Problem: at which pressure does the Fermi velocity of CoRh (R-3m) reach 3.88 ×10⁵ m/s, within 0.01 ×10⁵ m/s? Calculations with LDA in VASP answer this. Only the following settings are available for calculation: 0, 1.5, 3 and 4.5 GPa.

The first run, at 0 GPa, gives 3.79 ×10⁵ m/s. The first run used a setting at one end of the range, and its value was too low. Only settings on one side remain, so the next run uses 1.5 GPa. It gives 3.82 ×10⁵ m/s. A straight line through the last two runs reaches the target at about 4.5 GPa. The nearest available setting is 4.5 GPa, which gives 3.88 ×10⁵ m/s. With 3.88 ×10⁵ m/s at 4.5 GPa, the condition is fulfilled after three runs.

For reference, the runs are tabulated here in the order in which they were carried out.

| pressure (GPa) | mean Fermi velocity (×10⁵ m/s) |
|---|---|
| 0 | 3.79 |
| 1.5 | 3.82 |
| 4.5 | 3.88 |